Among 12 crystals that contain oxygen, one with a band gap of 0.83 eV within 0.10 eV is sought. The calculations use PBE+D3(BJ) in SIESTA 5.4.2, one candidate at a time.

Listed here is formation energy for the candidates, as found in earlier calculations.

```
candidate          formation energy (eV/atom)
BaBiBrO2 (I4mm)                        -2.029
Mg2SiH2O5 (Imm2)                       -2.243
KBaNaSnO4 (P-1)                        -1.929
CaZnSi2O6 (C2/c)                       -2.754
MgZnCdO3 (Cmc2_1)                      -1.731
LaBiI2O2 (P4mm)                        -2.092
ZnSn3O4 (Pmm2)                         -1.244
CaZn3O4 (P-43m)                        -1.935
MgZn3Cd2O6 (C2)                        -1.533
Al2GaInO6 (R3)                         -2.366
CdSnO3 (R-3)                           -1.573
MgZn3O4 (P-43m)                        -1.890
```

For crystals that contain oxygen, earlier results indicate that band gap mostly falls where formation energy is higher. The search uses this to pick candidates.

The search begins with MgZn3Cd2O6, which gives 0.67 eV.

The value lies below the target. A candidate with a lower formation energy is needed. CdSnO3, at -1.573 eV/atom, gives 0.83 eV.

Here the result is within the tolerance around the target 0.83 eV, so this is the crystal sought.